Which strain along [1-100] under uniaxial stress gives the target volume per atom for BN (P6_3/mmc)

The question was at which strain along [1-100] under uniaxial stress the volume per atom of BN (P6_3/mmc) reached 8.224 Å³, within 0.010 Å³. I answered it with calculations using LDA in SIESTA. I was limited to runs at -3.6, -2.4, -1.2 and 0 %, so no intermediate settings were tried.

I started at 0 %, which gave 8.470 Å³. Since stretching a crystal usually gives it more volume and the current value was too high, the next run went to -2.4 %. That run gave 8.303 Å³.

A straight line through the last two runs reached the target at about -3.5 %. The nearest available setting was -3.6 %, which gave 8.222 Å³. Since that was close enough to 8.224 Å³, no further runs were needed.